Which thickness of a film with (101) faces gives Sn (I4_1/amd) the right surface energy

We want to find the thickness of a film with (101) faces at which Sn (I4_1/amd) has a surface energy of 0.432 J/m², give or take 0.006 J/m². To get there, we run PET-OMAD-S in UPET 0.3.1. The runs are limited to 5.7, 11.3, 17 and 22.7 Å, with nothing in between.

First try: 5.7 Å, which gives 0.342 J/m². Too low on the first try, and that was at the end of the range, so there is nothing further in that direction. We go to 17 Å, which comes out at 0.456 J/m².

Somewhere between 5.7 Å and 17 Å is where we want to be. At 11.3 Å, which lies in that range, we get 0.428 J/m². That lands inside the tolerance around the target of 0.432 J/m², so we stop.

Putting all of those runs in one place, in order, gives the following table.

```
thickness (Å),surface energy (J/m²)
5.7,0.342
17,0.456
11.3,0.428
```